## Selecting from crystals that contain iron by formation energy

Which of 9 crystals that contain iron reaches a formation energy of −0.467 eV/atom, within 0.080 eV/atom? Each candidate is calculated in turn with PBEsol in the unnamed plane-wave code. The table below lists the mean nearest-neighbour distance of every candidate, taken from earlier calculations.

| candidate | structure | mean nearest-neighbour distance (Å) |
|---|---|---|
| Sc2FeCoO6 | R3 | 1.94 |
| Ba2FeBiO6 | Fm-3m | 2.12 |
| FeCo2Pd4 | R-3m | 2.59 |
| FeIr3Sn4 | R3 | 2.67 |
| FeNiSi | Cmcm | 2.35 |
| MnFeCo | P3m1 | 2.40 |
| EuFe2As2 | I4/mmm | 2.45 |
| Fe3Sn | Fm-3m | 2.56 |
| FeCoNi | I4mm | 2.45 |

Among crystals that contain iron, a larger mean nearest-neighbour distance has mostly come with a higher formation energy in earlier results, which guides the selection.

1. The search starts with FeCoNi, which gives 0.007 eV/atom.
2. Too high. Moving to a smaller mean nearest-neighbour distance, the next candidate is FeNiSi (2.35 Å), which gives −0.356 eV/atom.
3. Since the result lies above the target, the next candidate should have a smaller mean nearest-neighbour distance. The choice is Ba2FeBiO6 (2.12 Å), giving −1.964 eV/atom.

The search ends here. Its guiding rule and the values found so far require a mean nearest-neighbour distance between 2.12 Å and 2.35 Å, a range that none of the untried candidates occupies. The closest value, −0.356 eV/atom, was found for FeNiSi.